Target: a strain normal to the plane of -0.12 % for LiO (P6_3/mmc), with a tolerance of 0.03 %. The setting to vary is the biaxial strain in the (0001) plane, and the calculations use PBEsol in VASP 6.6.1. We can only run the calculations at -1.5, -0.75, +0.75 and +1.5 %.

The first run, at +1.5 %, gives -0.24 %. So far the result is too low. We know that a crystal that is stretched in a plane usually gets thinner across it, so the next run uses -0.75 %. It gives 0.13 %.

From the last two runs, a linear estimate points to +0.77 %. Rounding to the nearest available setting, we run at +0.75 % and obtain -0.12 %. The value lies within the tolerance of the target, so no further runs are needed.